Among 16 crystals that contain nitrogen, we look for a density of states near the Fermi level of 0.589 states/eV per atom within 0.010 states/eV per atom. Candidates are run one after another with BLYP in SIESTA.

Below, each candidate is listed with its volume per atom from earlier calculations.

| candidate | structure | volume per atom (Å³) |
|---|---|---|
| Mg3ZnN | Pm-3m | 16.1 |
| Ta6CN2 | P312 | 14.0 |
| ScCu2IN2 | I-4m2 | 15.6 |
| W2MoN3 | Amm2 | 10.8 |
| ZrMo3N4 | P2/m | 11.1 |
| ZnNi3N | Pm-3m | 11.1 |
| Nb6CN2 | P-31m | 14.3 |
| TiMo3N4 | P2/m | 10.5 |
| Ta6CN2 | P-31m | 14.1 |
| TaNb3C2N2 | Pmm2 | 11.7 |
| MoN | WC type | 10.7 |
| NbN | rock salt | 11.3 |
| ZrN | rock salt | 12.6 |
| ZrTi2N3 | I4/mmm | 11.0 |
| HfMo3N4 | P2/m | 11.0 |
| NbMo3C2N2 | Pm | 11.0 |

The choice is guided by earlier results for crystals that contain nitrogen: where the volume per atom is larger, the density of states near the Fermi level is mostly lower. Starting from ScCu2IN2, the calculated density of states near the Fermi level is 0.322 states/eV per atom. Since the result falls short, the next pick has a smaller volume per atom: TaNb3C2N2 at 11.7 Å³, yielding 0.590 states/eV per atom. That matches the target of 0.589 states/eV per atom, and the search among crystals stops here.